Matching a wanted density within crystals of three elements

The task is to find, among 14 crystals of three elements, a crystal with a density of 4.372 g/cm³ to within 0.400 g/cm³. Each candidate is calculated in turn with PBEsol in VASP.

Each candidate's mean atomic mass, already known, appears in the table below.

| candidate | structure | mean atomic mass (u) |
|---|---|---|
| Sn4SeS3 | Cmmm | 81.25 |
| Zr3N2O3 | Cmcm | 43.71 |
| AlPN2 | R3m | 21.49 |
| Mg2AuRh | P4/mmm | 87.12 |
| NbAlO4 | I-4m2 | 30.65 |
| Y5AlN6 | P-6m2 | 46.30 |
| TiB12C2 | R-3m | 13.44 |
| ZrNiGe | P6_3mc | 74.18 |
| ZrSnTe4 | P-4m2 | 120.06 |
| RbTl6Au4 | P-6m2 | 190.88 |
| Mn3InN | Pm-3m | 58.73 |
| TiAlMo | half-Heusler | 56.93 |
| TiAgPt2 | P4/mmm | 136.47 |
| Sn2TeS | Pm | 99.27 |

Earlier results for crystals of three elements show that those with a higher mean atomic mass mostly have a higher density, and this guided the choice of candidates.

The search starts with Zr3N2O3, for which the density is 5.132 g/cm³. With the result too high, the search moves to NbAlO4, whose mean atomic mass of 30.65 u is lower, and obtains 4.460 g/cm³. That places it within the tolerance, and the search concludes after two runs.